Search over thickness of a film with (100) faces for a target ionisation energy in Li2CdSiO4 (C2/m)

For Li2CdSiO4 (C2/m), the thickness of a film with (100) faces is adjusted until the ionisation energy comes to 3.94 eV, within 0.01 eV. The ionisation energy is calculated with HSE06@PBE in GPAW. The input structures had been relaxed with PBEsol. Runs are available only at 4.8, 9.6, 14.4 and 19.2 Å.

The first run, at 14.4 Å, gives 3.97 eV. This lies above the target. A single run cannot show the trend, so the next run is at 19.2 Å. The result is 3.95 eV. The target of 3.94 eV is reached within the tolerance. The search ends here after two runs.